**Search over biaxial strain in the (001) plane for the density of Hf6C5 (C2/m)**

The aim was a density of 12.72 g/cm³ for Hf6C5 (C2/m), with a tolerance of 0.02 g/cm³, reached by varying the biaxial strain in the (001) plane. All runs were done in GPAW 26.7.0 at the PBEsol level. Runs were available for 0, +0.8, +1.6 and +2.4 %, and only for these.

The search began at +2.4 %, which gave 12.28 g/cm³. The result up to this point was too low, and stretching a crystal usually lowers its density. The search accordingly moved to +0.8 %, where the value was 12.56 g/cm³. Taking a straight line through the previous two runs, the target lay at about -0.11 %. 0 % was the nearest setting available and gave 12.71 g/cm³. This was within the tolerance, and the search ended after three runs.